Goal: an energy above the undeformed crystal of 2.2 meV/atom for SiO2 (rutile), within 0.8 meV/atom, by adjusting the uniaxial strain along z. All runs use PBEsol in the unnamed code. Only the following settings can be used for a run: -3, -2.4, -1.8, -1.2 and -0.6 %.

At -1.8 %, the first calculation yields 5.9 meV/atom. So far the result has been too high. The energy rises as the crystal is deformed further, which is why I chose -1.2 % for the next run. The result was 2.6 meV/atom. The search is complete after two runs, as the result falls within the tolerance.